Which of these 10 crystals of space group Pmc2_1 has a minimum optical phonon frequency of 89.04 cm⁻¹, within 4.00 cm⁻¹? We calculate the minimum optical phonon frequency with PBEsol in the unnamed code, one candidate at a time. Before starting, it helps to look at what is already known. The bulk modulus of each candidate has been calculated before and is given below.

```
candidate	bulk modulus (GPa)
SrLi2CdSb2	30.9
Th2SiGe	99.3
NiPdSiGe	163.8
ZnBeS2	87.0
Ti2SiC	203.2
TiSiO4	15.4
NiIrSi2	204.4
VCo2WSi2	256.9
TiPdSi2	150.2
NiIrGe2	172.8
```

Among crystals of space group Pmc2_1, a higher bulk modulus has mostly gone with a higher minimum optical phonon frequency in earlier results. This tells us where to look first. The first candidate is TiSiO4, and its minimum optical phonon frequency comes out as 23.49 cm⁻¹. The result is below the target, so the next candidate should have a higher bulk modulus. We take Th2SiGe, whose bulk modulus is 99.3 GPa, and get 69.66 cm⁻¹. Fitting a straight line through the last two points, we aim for a bulk modulus of about 134.5 GPa. That leads us to TiPdSi2 (150.2 GPa), which gives 91.71 cm⁻¹. This crystal meets the target of 89.04 cm⁻¹ within the tolerance, so it is the one we were looking for. The search took three runs.